## In search of the right biaxial strain in the (010) plane: the strain normal to the plane of Co13Rh3 (Cmm2)

For Co13Rh3 (Cmm2), I searched for the biaxial strain in the (010) plane that sets its strain normal to the plane to 0.913 %, within 0.100 %, using PBEsol in VASP 6.6.1. I could only run the calculations at -2, -1, +1 and +2 %, so the answer has to come from those settings.

At +1 %, the result is −0.648 %. So far the value was too low. It is well established that a crystal that is stretched in a plane usually gets thinner across it, so the next setting to try was −1 %, and it gave 0.674 %. The direction was right, the distance too short. At −2 %, further on, I get 1.349 %. No available setting meets the target of 0.913 % within the tolerance. It sits between the results for −2 % and −1 %, which are neighbours, and the nearer one is −1 % at 0.674 %. Interpolating linearly between the two puts the target at about −1.4 %.

I have gathered all of these runs in the table that follows, listed in the order I ran them.

| strain (%) | normal strain (%) |
|---|---|
| 1 | −0.648 |
| −1 | 0.674 |
| −2 | 1.349 |